# Choosing from crystals that contain indium on the basis of effective electron mass

The task is to find, among 14 crystals that contain indium, one with an effective electron mass of 0.430 mₑ to within 0.010 mₑ. Candidates are calculated one by one with LDA in CP2K 2026.2. The calculations start from structures relaxed beforehand with r2SCAN. The following table gives, for each candidate, the minimum direct gap as found in earlier calculations.

\begin{tabular}{lr}
\hline
candidate & minimum direct gap (eV) \\
\hline
YSc4InN6 (Cm) & 0.468 \\
Sc4InN5 (Immm) & 0.716 \\
Ga5InP6 (P3m1) & 0.743 \\
Sc4AlInN6 (C2/m) & 1.558 \\
AlIn2N3 (P3m1) & 0.391 \\
Sc2GaInO6 (R3) & 3.215 \\
YScInN3 (Cm) & 1.213 \\
Y6ScInN8 (C2/m) & 0.635 \\
In2BN3 (P6\_3mc) & 0.456 \\
Al3Ga2In3N8 (Pm) & 1.169 \\
ZnAlInO4 (Imma) & 2.096 \\
Zn3GaInO6 (R3m) & 0.361 \\
Al5InP6 (P3m1) & 1.554 \\
In3BiS6 (P2\_1/m) & 1.432 \\
\hline
\end{tabular}

Earlier results for crystals that contain indium show that those with a larger minimum direct gap mostly have a larger effective electron mass. This guides the choice of candidate. The first candidate is YScInN3, with an effective electron mass of 0.352 mₑ. With the result below the target, Sc4AlInN6 follows, having a minimum direct gap of 1.558 eV, which is larger. Its result is 0.400 mₑ. The result falls short of the target. The next candidate is therefore ZnAlInO4, whose minimum direct gap is larger at 2.096 eV, and it yields 0.256 mₑ. The result for ZnAlInO4 moved away from the target, against the rule of thumb, so the minimum direct gap evidently does not decide the matter alone. With the result below the target, Sc2GaInO6 follows, having a minimum direct gap of 3.215 eV, which is larger. Its result is 0.432 mₑ. This crystal meets the target within the tolerance and is the one sought, found after four runs.